We search 15 crystals of four elements for a band gap of 1.66 eV, allowing a deviation of 0.10 eV. The calculations, one candidate at a time, use r2SCAN in VASP. For each candidate we already know the mean atomic mass, as listed below.

| candidate | mean atomic mass (u) |
|---|---|
| ScAl3Ga2N6 (C2/m) | 29.1 |
| Zr2HfVN4 (Pmm2) | 58.5 |
| WSiSn2O8 (R3m) | 48.1 |
| SrTi2SnO6 (Amm2) | 39.8 |
| Si2GeSnO8 (P-1) | 31.3 |
| TiSi2GeO8 (P3) | 25.4 |
| HfSi2SnC2 (Imm2) | 62.9 |
| HfTaSiO6 (Imm2) | 53.7 |
| ScNb2VO8 (C222) | 34.1 |
| GaIn5Sb5As (Cm) | 110.6 |
| Pb8Te4SeS3 (R-3m) | 146.4 |
| CdCu2SnSe4 (I-42m) | 84.3 |
| Ga4SbAsP2 (Cm) | 67.2 |
| ScGaIn2N4 (R-3m) | 50.0 |
| Co2Pt2SiGe3 (Pm) | 94.3 |

Among crystals of four elements, earlier results show that the band gap is mostly smaller when the mean atomic mass is higher, which gives us a sensible order in which to test the candidates. We start with Co2Pt2SiGe3, whose band gap comes out as 0.00 eV. The result lies below the target. Following the rule of thumb, we pick a crystal whose mean atomic mass is lower, namely Zr2HfVN4 (58.5 u), and obtain 0.00 eV. Because the value is below the target, we look for a lower mean atomic mass and take TiSi2GeO8 (25.4 u). Its result is 4.82 eV. A straight line through the last two results puts the target at a mean atomic mass of about 47.1 u. Nearest remaining: WSiSn2O8 (48.1 u), which gives 2.28 eV. A straight line through the last two results puts the target at a mean atomic mass of about 53.6 u. Of the candidates left, HfTaSiO6 is closest, at 53.7 u. It gives 0.00 eV. That falls short of the target, so we move to ScGaIn2N4, which has a lower mean atomic mass of 50.0 u. The calculation gives 1.66 eV. With this result the search is over, because this crystal is the one being sought.